**Biaxial strain in the (10-10) plane as a means of setting the mean nearest-neighbour distance of Na2Pt (P6_3/mmc)**

The question addressed here is what biaxial strain in the (10-10) plane gives Na2Pt (P6_3/mmc) a mean nearest-neighbour distance of 2.9327 Å, within 0.0005 Å. It is answered by a sequence of PBE calculations in GPAW 26.7.0. Calculations are available only at the following settings: 0, +0.5, +1 and +1.5 %.

The initial setting is 0 %, and the corresponding result is 2.9259 Å.

So far the result is too low. It is known that stretching a crystal usually moves its atoms apart. The search therefore moves to +1 %, which yields 2.9329 Å. This value meets the target of 2.9327 Å within the tolerance, which concludes the search.